The question here is which strain along [1-100] under uniaxial stress gives HfTiN2 (P-6m2) a density of 10.251 g/cm³, within 0.009 g/cm³. I calculated it with PBEsol in VASP. Runs are possible at -1, 0, +1 and +2 % and at no other settings.

The first run, at 0 %, gives 10.191 g/cm³. The result so far is too low. Since stretching a crystal usually lowers its density, I moved to -1 %, which gives 10.249 g/cm³. That is within the tolerance, so the search ends here.